**Finding the strain along [11-20] under uniaxial stress that gives Ru (hcp) the wanted transverse strain**

Using SevenNet 0.13.0 with SevenNet-0, I searched for the strain along [11-20] under uniaxial stress at which the transverse strain of Ru (hcp) comes to -0.58 %, within 0.07 %. For this check, the available settings are -1.5, -0.75, +0.75 and +1.5 %, so the answer has to come from one of those.

First run at -1.5 %: 0.73 %. The value so far is too high. Since a crystal that is stretched in one direction usually shrinks across it, the next run goes to -0.75 %, which gives 0.37 %. Drawing a straight line through the last two results puts the target near +1.23 %. I ran the nearest setting, +1.5 %, and got -0.63 %. That meets the target of -0.58 % within the tolerance. The search is finished.